# Finding the thickness of a film with (11-20) faces at which TiMoN2 (P-6m2) reaches a chosen mean nearest-neighbour distance

The question here is at which thickness of a film with (11-20) faces the mean nearest-neighbour distance of TiMoN2 (P-6m2) reaches 2.0387 Å, within 0.0004 Å. Calculations with SevenNet-l3i5 in SevenNet answer it. One thing to be aware of is that the setting cannot be varied freely. Runs are possible at 4.3, 5.7, 7.1 and 8.5 Å and at no other values.

A first run at 5.7 Å gives 2.0393 Å.

The value is too high, but a single run cannot show which way the setting should change. A second run at 4.3 Å gives 2.0384 Å. This is close enough to the target of 2.0387 Å, and the search ends after two runs.